### Exercise: finding a wanted band gap among crystals of space group P-43m

There are 8 candidates, all of them crystals of space group P-43m. We want one with a band gap of 5.54 eV, accurate to 0.10 eV. The calculations use HISS, run in the unnamed code. The crystal structures were relaxed beforehand with r2SCAN.

The mean atomic mass of each candidate is already known. It is listed below.

```
candidate	mean atomic mass (u)
CuBC4N4	17.84
ZnBe3Se4	51.04
Zn3BeSe4	65.13
Zn3CdS4	54.60
In4AsP3	78.39
ZnCd3S4	66.36
In4As3P	89.38
Mg3ZnTe4	81.09
```

Earlier results for crystals of space group P-43m show a trend. Those with a higher mean atomic mass mostly have a smaller band gap. We use this to guide the choice. A first calculation for Zn3BeSe4 yields a band gap of 3.45 eV. That value is too low. A lower mean atomic mass should help, so we try CuBC4N4 (17.84 u). The result is 5.49 eV. The value matches the target within the tolerance. This crystal is the one sought, found after two runs.